Goal: find the biaxial strain in the (001) plane at which the volume per atom of V3Co2RuSi3 (Imm2) equals 14.193 Å³ to within 0.030 Å³. Method: PBEsol calculations in VASP 6.6.1. Runs can be done at -2.4, -1.2, 0, +1.2 and +2.4 %, and at no other setting.

The first run, at 0 %, gives 13.852 Å³.

The next run uses +1.2 % and gives 14.023 Å³. This choice follows from two facts: the value so far is too low, and stretching a crystal usually gives it more volume.

A linear estimate from the last two runs puts the target near +2.4 %. We use the closest available setting, +2.4 %. It gives 14.207 Å³.

No further runs are needed, because this value is within the tolerance. In total, the search took three runs.